The question is which of 11 crystals that contain chromium has a density of 10.034 g/cm³, within 0.200 g/cm³. I answer it by calculating the candidates one after another with PET-OMat-S in UPET.

The mean atomic mass of each candidate is already known and is listed below.

| candidate | structure | mean atomic mass (u) |
|---|---|---|
| CrInO3 | Pnma | 43.0 |
| ZrTi2CrC4 | C2/m | 35.9 |
| CrNiSb | P-62m | 77.5 |
| CrCuAsCl | R3m | 56.5 |
| HfCrAs4 | Cm | 88.4 |
| Mn2CrSi | Heusler | 47.5 |
| HfCrN2 | P-6 | 64.6 |
| Cr2WMoN4 | Fmm2 | 55.0 |
| Ti4Cr2CN | P-3m1 | 40.2 |
| CrSi2 | P6_422 | 36.1 |
| CrNiB8 | P2/m | 19.7 |

For crystals that contain chromium, the density is mostly higher where the mean atomic mass is higher, according to earlier results. This guided my choice.

The first calculation, for CrNiB8, gives 4.442 g/cm³.

The value is below the target. I therefore chose HfCrN2, with its higher mean atomic mass of 64.6 u, and got 10.026 g/cm³.

This crystal meets the target of 10.034 g/cm³, and I stopped the search here.